Which pressure gives the target volume per atom for ZrC (NiAs type)

I searched for the pressure that gave ZrC (NiAs type) a volume per atom of 12.68 Å³ within 0.04 Å³, calculating each setting with PBE in GPAW. The set of settings open to calculation was 0, 5, 10 and 15 GPa, and nothing else.

The starting point was 0 GPa, and the run there gave 12.97 Å³. With the result too high, I used the fact that pressure lowers the volume per atom to pick the side of the next step. 10 GPa gave 12.44 Å³. The last two runs, joined by a straight line, pointed to about 5.5 GPa. The closest setting I could use was 5 GPa, and it gave 12.69 Å³. That was within the tolerance of the target, so the search stopped there.